Matching a target bulk modulus within crystals of space group Pm-3m that contain phosphorus

I want to find which of 9 crystals of space group Pm-3m that contain phosphorus has a bulk modulus of 72.33 GPa, within 2.00 GPa. I calculate the bulk modulus one candidate at a time with PBEsol in GPAW.

I list the mean nearest-neighbour distance of each candidate here, as known from earlier calculations.

```
candidate  mean nearest-neighbour distance (Å)
Ca3PN                                     2.53
Lu3InP                                    2.72
Al4As3P                                   2.60
Sr3BiP                                    3.09
Al4AsP3                                   2.55
Y4PTe3                                    2.98
Ca3PCl3                                   2.81
Sc4As3P                                   2.69
Sc4AsP3                                   2.65
```

Among crystals of space group Pm-3m that contain phosphorus, a larger mean nearest-neighbour distance has mostly gone with a lower bulk modulus in earlier results, so I let that guide which candidate to try.

1. For Sc4As3P, the first candidate, I get 95.73 GPa.
2. The result is too high. Next is Ca3PCl3, whose mean nearest-neighbour distance is larger at 2.81 Å, and it gives 44.00 GPa.
3. Drawing a straight line through the two most recent results, the target corresponds to a mean nearest-neighbour distance of roughly 2.74 Å. Of the candidates left, Lu3InP (2.72 Å) is nearest, and its result is 72.72 GPa.

The result is close enough to 72.33 GPa, which makes this the crystal I was after.